Among 10 crystals that contain indium, we look for a Young's modulus of 63.11 GPa, within 10.00 GPa, by computing one candidate at a time with PET-OMat-S+D3(BJ) in UPET.

Earlier calculations give the following values of mean nearest-neighbour distance for the candidates.

```
candidate	structure	mean nearest-neighbour distance (Å)
Al3InSbAsP2	Pm	2.430
Y2Sc2InN5	C2/m	2.290
YSc2InN4	P2/m	2.277
In4Sb2AsP	P-42m	2.664
Ga2In2SbP3	Cmm2	2.471
AlIn3N4	P-43m	2.011
In4Se3S	P-6m2	2.632
InTe	C2/m	2.873
Ga4In2Sb3As3	P3m1	2.549
InSb3Te3Se3	Pm	2.867
```

The choice of candidates follows a trend seen in earlier results for crystals that contain indium. In these, a larger mean nearest-neighbour distance usually comes with a lower Young's modulus.

The first candidate is Y2Sc2InN5, whose Young's modulus comes out at 280.36 GPa.

A larger mean nearest-neighbour distance should lower the result, so we calculate InTe, with 2.873 Å, and find 36.76 GPa.

A linear estimate from the last two results places the target near a mean nearest-neighbour distance of 2.810 Å. The nearest remaining candidate, InSb3Te3Se3 with 2.867 Å, yields 49.17 GPa.

The result lies below the target, which points to In4Se3S with its smaller mean nearest-neighbour distance of 2.632 Å. It yields 36.76 GPa.

The rule of thumb fails for In4Se3S, whose result lies further from the target. The mean nearest-neighbour distance alone thus does not determine the result, and we continue. To bring the value up, we move to Ga4In2Sb3As3, which has a smaller mean nearest-neighbour distance (2.549 Å). Its result is 71.59 GPa.

With this result inside the tolerance, the search identifies this crystal and concludes after five runs.